Finding the biaxial strain in the (11-20) plane that gives In2O3 (R-3c) a target mean nearest-neighbour distance

Here we search for the biaxial strain in the (11-20) plane that brings the mean nearest-neighbour distance of In2O3 (R-3c) to 2.1230 Å within 0.0006 Å, using PET-OMAD-S+D3(BJ) in UPET 0.3.1. Our choice is restricted to -1.5, -0.75, 0, +0.75 and +1.5 %, because these are the only settings at which a run can be done.

At +1.5 %, the starting point, the result is 2.1244 Å.

The value so far is too high. Since stretching a crystal usually moves its atoms apart, the next run uses 0 %, which gives 2.1211 Å.

Drawing a straight line through the last two points, we expect the target at about +0.86 %. At +0.75 %, the nearest setting we can use, the result is 2.1228 Å.

This is close enough to 2.1230 Å, so the search is complete after three runs.